Target: a formation energy of −1.66 eV/atom, within 0.07 eV/atom, among 14 crystals of space group I4/mmm. Each candidate is calculated in turn with PBE in CP2K.

Earlier calculations give the mean nearest-neighbour distance for every candidate, as listed below.

| candidate | mean nearest-neighbour distance (Å) |
|---|---|
| ZrHf2CN2 | 2.27 |
| PbSb2As2O9 | 2.05 |
| AlRe2 | 2.64 |
| MgSc2O4 | 1.89 |
| Hf4TiN5 | 2.21 |
| LaNi2Ge2 | 2.58 |
| Li2PdI6 | 2.98 |
| Sr2IrS2O2 | 2.38 |
| AlFe2W | 2.55 |
| LaReBiSb | 3.03 |
| LuMn4Al8 | 2.57 |
| SnBi4 | 3.37 |
| BaRu2As2 | 2.67 |
| YIr2Si2 | 2.55 |

As earlier results for crystals of space group I4/mmm show, a larger mean nearest-neighbour distance usually means a higher formation energy. Candidates are chosen with this in mind.

1. A first calculation for SnBi4 returns 0.15 eV/atom.
2. Next, AlFe2W, picked for its smaller mean nearest-neighbour distance of 2.55 Å because the last value was too high. It returns −0.19 eV/atom.
3. That is too high, so a crystal with a smaller mean nearest-neighbour distance is next: MgSc2O4, with a mean nearest-neighbour distance of 1.89 Å. It gives −2.78 eV/atom.
4. A straight line through the last two results puts the target at a mean nearest-neighbour distance of about 2.18 Å. Of the remaining candidates, Hf4TiN5 comes nearest (2.21 Å), and it gives −1.85 eV/atom.
5. The next choice follows a straight line through the last two results, which reaches the target at a mean nearest-neighbour distance near 2.28 Å. Nearest remaining is ZrHf2CN2 (2.27 Å), with −1.64 eV/atom.

This is the crystal the search was looking for, so it ends here.